We look for the pressure at which the basal-plane Drude plasma energy of WSi2 (I4/mmm) equals 2.673 eV, allowing a tolerance of 0.005 eV. The answer comes from calculations with PBE in VASP. For this question, results exist at 0, 2, 4, 6 and 8 GPa only.

The first run, at 0 GPa, gives 2.565 eV. Run one used an extreme setting and fell short of the target. With only one direction left to try, 2 GPa came next and gave 2.604 eV. From the last two runs, a linear estimate places the target at roughly 5.5 GPa. The next run is at 6 GPa, the closest available setting, and yields 2.651 eV. A linear estimate from the last two results puts the target near 7.9 GPa. We run the closest available setting, 8 GPa, and obtain 2.675 eV. This is close enough to 2.673 eV to stop, after four runs in total.